# Tuning the lattice parameter c of NbAl3 (I4/mmm) by share of Al replaced by In

The share of Al replaced by In giving a lattice parameter c of 8.706 Å ± 0.004 Å for NbAl3 (I4/mmm) is sought. Runs are made with optPBE-vdW in VASP. No settings other than 0, 2.08, 3.7 and 6.67 % can be run.

Run 1, at 0 %: 8.660 Å. 3.7 % was chosen next, because the first run, made at one end of the range, had given a value that was too low and left settings on only one side. It gave 8.706 Å. The value is within the tolerance, and the search was stopped here, after two runs.